# Target ionisation energy of CdTe (wurtzite) via control of thickness of a film with (10-10) faces

Objective: find the thickness of a film with (10-10) faces at which the ionisation energy of CdTe (wurtzite) reaches 6.122 eV within 0.005 eV. Each run is a PBE0@PBE calculation in GPAW 26.7.0. The geometries are those obtained from an earlier relaxation with PBE. Runs are available only at the following settings: 4, 8.1, 12.1 and 16.1 Å.

Run 1, at 12.1 Å: 6.137 eV. Result too high. To establish the direction, the next run is at 8.1 Å: 6.172 eV.

The opposite direction is required. At 16.1 Å, the value is 6.120 eV. This value lies within the tolerance around the target of 6.122 eV, so the search stops here.

The table records each run in the sequence in which it was performed.

| thickness (Å) | ionisation energy (eV) |
|---|---|
| 12.1 | 6.137 |
| 8.1 | 6.172 |
| 16.1 | 6.120 |